## Finding the pressure that gives HfN (rock salt) a chosen lattice parameter a

At which pressure does the lattice parameter a of HfN (rock salt) reach 4.479 Å, within 0.005 Å? We answer this with PBEsol calculations in the unnamed plane-wave code. The setting must come from the list 0, 5, 10 and 20 GPa, as these are the only values at which a run is possible.

The search opens with a run at 0 GPa. It yields 4.501 Å. So far the value is too high. Given that pressure usually shortens the lattice parameters, the search turns to 10 GPa, where the calculation yields 4.453 Å. From a linear estimate through the last two points, the target lies at about 4.6 GPa. At 5 GPa, the closest available setting, the calculation gives 4.476 Å. The value falls within the tolerance, which concludes the search.